How the mean nearest-neighbour distance of SnO2 (Pbcn) responds to share of Sn replaced by Si

The target is a mean nearest-neighbour distance of 1.767 Å for SnO2 (Pbcn), with a tolerance of 0.006 Å. The setting varied is the share of Sn replaced by Si. Each run uses PBEsol in the unnamed plane-wave code. Calculations could be carried out at 0, 25, 50, 75 and 100 % and at no other settings.

A first calculation at 50 % returns 1.790 Å.

The target is lower than this. A second point at 0 % is taken to find the direction. It returns 2.041 Å.

The direction of the last step was wrong. A run at 75 %, on the other side, yields 1.783 Å.

The target has not yet been reached in this direction. We go on to 100 %. The result is 1.769 Å.

The result falls within the tolerance. In total, the search took four runs.